We looked for a crystal among 10 crystals that contain magnesium whose Debye temperature is 174 K, within 10 K, calculating one candidate at a time using PW91 in SIESTA 5.4.2.

Earlier calculations give the following values of mean nearest-neighbour distance for the candidates.

```
candidate    structure  mean nearest-neighbour distance (Å)
MgW2       cubic Laves                                2.845
Mg3P2            P-3m1                                2.617
MgZn2N2          P-3m1                                2.111
MgCdAsCl         P-6m2                                2.683
MgO          rock salt                                2.139
Mg3TeSeS          P3m1                                2.586
KMgBi           P4/nmm                                3.253
Li2MgPb       P6_3/mmc                                2.885
MgAg         CsCl type                                2.879
Mg2SeS             R3m                                2.516
```

For crystals that contain magnesium, previous calculations suggest a simple rule: where the mean nearest-neighbour distance is larger, the Debye temperature is mostly lower. The next candidate is picked accordingly.

First in line is MgW2. Its Debye temperature is 301 K. That is too high, so a crystal with a larger mean nearest-neighbour distance comes next: Li2MgPb, with a mean nearest-neighbour distance of 2.885 Å. It gives 248 K. Too high, so we looked for a larger mean nearest-neighbour distance. The choice is KMgBi, whose mean nearest-neighbour distance is 3.253 Å, and the result is 175 K. This crystal meets the target of 174 K and is the one we wanted. The search took three runs.